At which biaxial strain in the (0001) plane does the density of CsLuS2 (P6_3/mmc) come to 5.93 g/cm³, within 0.03 g/cm³? We answer this with PBEsol calculations in GPAW 26.7.0. Calculations are available only at -3, -1.5, 0, +1.5 and +3 %.

At +3 %, the first calculation yields 5.54 g/cm³. It is known that stretching a crystal usually lowers its density. As the result was too low, the search moved to 0 % and obtained 5.78 g/cm³.

A straight line through the two most recent points meets the target near -1.9 %. The run at -1.5 %, the nearest possible setting, yields 5.91 g/cm³. This value falls within the tolerance, and no further runs are needed.